## Setting the pressure to reach a target maximum zone-centre phonon frequency without LO shift in GaAlN2 (P4/mmm)

The aim was a maximum zone-centre phonon frequency without LO shift of 715 cm⁻¹ for GaAlN2 (P4/mmm), within 4 cm⁻¹, by varying the pressure. Calculations used PBEsol in VASP. Only 0, 5, 10 and 20 GPa are available as settings for the runs.

The first run, at 0 GPa, gives 642 cm⁻¹. An extreme setting was tried first. It gave a value that was too low, which left settings on one side only. The second run, with 10 GPa, gave 679 cm⁻¹. A straight line through the last two runs reaches the target at about 19.7 GPa. The nearest available setting is 20 GPa, which gives 713 cm⁻¹. This is within the tolerance, and the search ends.